This section asks which of 12 crystals that contain silicon reaches a band gap of 4.082 eV, to within 0.100 eV. Candidates are calculated one by one with PW91 in GPAW. Structural relaxation preceded these calculations and was done with PBE. For all candidates, the mean atomic mass is known in advance. It is listed in the following table.

```
candidate           mean atomic mass (u)
Si3Ge4C (P3m1)                      48.3
SiGe3O8 (P2/m)                      31.2
SiGe3O8 (C2/m)                      31.2
SiGeO4 (P2_1)                       27.5
Zr2TiSiO8 (I-4m2)                   32.2
HfTiSi2 (Pmn2_1)                    70.6
SiGeN2O (Cc)                        28.9
SiGe (zinc blende)                  50.4
ZnSiCl6 (R-3)                       38.3
Si6GeSn (Amm2)                      45.0
Ni3IrSi3Ge (Pm)                     65.6
NbSi2Ge2C (P3m1)                    51.1
```

Among crystals that contain silicon, a higher mean atomic mass mostly goes with a smaller band gap, as earlier results show. The search uses this to choose the next candidate.

SiGe3O8 (P2/m) is calculated first. The result is 1.821 eV. Being below the target, this calls for a candidate with a lower mean atomic mass. SiGeO4, at 27.5 u, gives 4.047 eV. This value is within the tolerance. The search thus ends after two runs with this crystal.